### Search over pressure for a target volume per atom of SrTiNbSnO6 (F-43m)

The question is which pressure brings the volume per atom of SrTiNbSnO6 (F-43m) to 12.65 Å³ within 0.03 Å³. It is answered by runs with PBE in Quantum ESPRESSO. Results can be obtained at 0, 2.5, 5 and 7.5 GPa only.

The first run is at 0 GPa and gives 12.85 Å³.

So far the value is too high. It is known that pressure lowers the volume per atom. This points to 5 GPa as the next setting. The result is 12.50 Å³.

The linear estimate from the last two runs is about 2.9 GPa. The next run uses the nearest available setting, 2.5 GPa, and gives 12.67 Å³.

This matches the target of 12.65 Å³ within the tolerance. The search stops here.

The table lists each run described above, in order.

```
pressure (GPa)  volume per atom (Å³)
0                              12.85
5                              12.50
2.5                            12.67
```